**Screening crystals that contain silicon by longitudinal speed of sound**

Among 14 crystals that contain silicon, I looked for one with a longitudinal speed of sound of 8.683 km/s, within 0.300 km/s, calculating the longitudinal speed of sound with GFN1-xTB in tblite for one candidate at a time.

The following table gives the mean nearest-neighbour distance of the candidates, taken from earlier calculations.

| candidate | structure | mean nearest-neighbour distance (Å) |
|---|---|---|
| SiSn | P-3m1 | 2.54 |
| HfSi5N8 | Pm | 1.77 |
| GeSiC2 | P3m1 | 1.96 |
| SiGe3 | P-4m2 | 2.48 |
| HfSi4GeN8 | F-43m | 1.93 |
| SiGe | Pm | 2.45 |
| ZrSi3C4 | Amm2 | 1.96 |
| Si2GeSn | Fmm2 | 2.46 |
| Si2Ge3Sn3 | P3m1 | 2.54 |
| SiC7 | P3m1 | 1.58 |
| SiGeC6 | P-4m2 | 1.70 |
| Si4SnC5 | Cm | 1.92 |
| NbSi3Ge2C2 | Cm | 2.10 |
| Si4Ge7Sn3 | R3m | 2.49 |

In earlier results for crystals that contain silicon, the mean nearest-neighbour distances and longitudinal speeds of sound mostly move in opposite directions, a larger mean nearest-neighbour distance going with a lower longitudinal speed of sound. I used this when choosing among the candidates.

I began with Si2Ge3Sn3, whose longitudinal speed of sound came out as 3.717 km/s.

That is too low, so I took a crystal with a smaller mean nearest-neighbour distance next: GeSiC2, with a mean nearest-neighbour distance of 1.96 Å. It gave 8.868 km/s.

This is the crystal sought. The search took two runs in total.